## Searching films that contain aluminium for a target work function

Our goal is a work function of 4.813 eV, within 0.030 eV, among 10 films that contain aluminium. We run PBEsol in GPAW 26.7.0 on one candidate at a time.

Earlier calculations give the mean nearest-neighbour distance for each of the candidates, as listed below.

| candidate | crystal structure | film | mean nearest-neighbour distance (Å) |
|---|---|---|---|
| Al4CuRh(100) | I422 | 6.0 Å | 2.46 |
| Al2Cu(110) | antifluorite | 10.1 Å | 2.47 |
| AlPt(110) | CsCl type | 10.8 Å | 2.59 |
| ZrAl3(100) | I4/mmm | 10.0 Å | 2.82 |
| ZnAlGa(0001) | R-3m | 6.9 Å | 2.54 |
| Al3Ag(111) | – | 9 Å, Ag at the surface | 2.82 |
| AlFe2B2(100) | Cmmm | 4.3 Å | 1.98 |
| TiAl2Cu(110) | P4/mmm | 6.0 Å | 2.60 |
| YAlSi(110) | Cmcm | 7.4 Å | 2.68 |
| VAlFeCo(110) | F-43m | 4.0 Å | 2.28 |

Earlier results for films that contain aluminium show that those with a larger mean nearest-neighbour distance mostly have a smaller work function. We use this to guide the choice.

Our first candidate, Al3Ag(111), gives a work function of 4.122 eV. The value is below the target, so we go to a smaller mean nearest-neighbour distance. VAlFeCo(110), with 2.28 Å, gives 4.716 eV. Since the result is too low, the next candidate should have a smaller mean nearest-neighbour distance. We take AlFe2B2(100) (1.98 Å) and get 4.792 eV. Its value is close enough to 4.813 eV, which makes it the crystal we wanted. The search took three runs.